### Which biaxial strain in its plane brings GaIn5Se6 (single layer) to the desired band gap

The question was at which biaxial strain in its plane the band gap of GaIn5Se6 (single layer) comes to 1.68 eV, within 0.04 eV. I answered it by calculations with LDA in CP2K. Please keep in mind that the runs are restricted to 0, +1.2, +2.4 and +4.8 %.

The starting point was +1.2 %, where the result was 1.44 eV.

This value is too low. As one run does not show which way to go, I tried +4.8 % next, which gave 0.80 eV.

The last two runs, joined by a straight line, suggest about -0.1 %. At 0 %, the nearest setting available, the result was 1.67 eV.

With this result the target is met within the tolerance, after three runs.